This search concerns GaP (zinc blende): which strain along [110] under uniaxial stress gives a uniaxial stress of −1.32 GPa, within 0.30 GPa? Each run is a PBEsol calculation in VASP. We can only run the calculations at -2, -1, +1 and +2 %.

The search opens with a run at −2 %, which gives −2.91 GPa. So far the result is too low. We know that more stretching needs more tensile stress, so the next run uses −1 %. It gives −1.42 GPa. That is within the tolerance, and the search ends after two runs.